We look for the biaxial strain in the (0001) plane that brings the volume per atom of Al2PN (P3m1) to 14.4 Å³. A deviation of 0.1 Å³ is allowed. The method is PBEsol, in Quantum ESPRESSO. The choice of setting is limited to -2.4, -1.2, 0, +1.2 and +2.4 %.

The calculation at -1.2 % comes first. It gives 14.7 Å³.

So far the value is too high. Since stretching a crystal usually gives it more volume, we move to -2.4 %. The result is 14.4 Å³.

This is within the tolerance of the target value. We stop here after two runs.